The search looks among 13 crystals of space group I4/mmm for one with a density of 10.7 g/cm³, to within 0.4 g/cm³. Candidates are calculated one after the other with PET-OMAD-S in UPET 0.3.1. The mean atomic mass of each candidate is already known and is listed below:

| candidate | mean atomic mass (u) |
|---|---|
| BaZn2P2 | 66.01 |
| TiRu3 | 87.77 |
| BaPd2P2 | 82.42 |
| InTl5Bi6 | 199.22 |
| Re2Si | 133.50 |
| Au3BrCl2 | 123.62 |
| Nb3Pt4 | 151.29 |
| LuOs2Si2 | 122.32 |
| SrCd2Si2 | 73.72 |
| SrAl2Ag2 | 71.46 |
| Rb2Mg5Sn3 | 64.86 |
| Ba3In2O5F2 | 63.30 |
| YCu2Si2 | 54.43 |

Earlier results for crystals of space group I4/mmm show that those with a higher mean atomic mass mostly have a higher density. This guides the choice of the next candidate.

1. The first candidate is LuOs2Si2, with a density of 12.6 g/cm³.
2. Too high, so TiRu3 is tried next, with a lower mean atomic mass of 87.77 u. Its result is 10.6 g/cm³.

This crystal is the one that was looked for, so the search ends after two runs.